I search for the pressure that gives BP (wurtzite) an elastic constant C12 of 104.3 GPa, within 3.0 GPa. The runs use PET-OMAD-S in UPET. Keep in mind that the setup allows 0, 4, 8 and 16 GPa and nothing else.

At 0 GPa, the first run comes out at 80.8 GPa. A value below the target came from the very first run, which used an extreme setting. Only the settings on the opposite side are left, and 4 GPa is tried next, giving 95.4 GPa. Going by a straight line through the last two points, the target lies at about 6.4 GPa. So I take 8 GPa, the nearest setting, which gives 105.8 GPa. That is within the tolerance, and the search stops here.